**A search over the pressure for a target lattice parameter c of Sr2HfTiO6 (P4/mmm)**

The aim is to find the pressure at which the lattice parameter c of Sr2HfTiO6 (P4/mmm) equals 3.9898 Å to within 0.0040 Å. I use PBEsol calculations carried out with Quantum ESPRESSO. Only the settings 0, 3, 6, 9 and 12 GPa could be computed, so the answer has to be chosen from among them.

At 6 GPa, the first calculation yields 3.9700 Å. At this point my result was too low. It is known that pressure usually shortens the lattice parameters, so the next setting I chose was 0 GPa, and it yielded 4.0120 Å.

A linear estimate from the last two points gives about 3.2 GPa. I therefore run at 3 GPa, the nearest available setting, and get 3.9903 Å. This is close enough to 3.9898 Å to meet the tolerance, and I stopped there.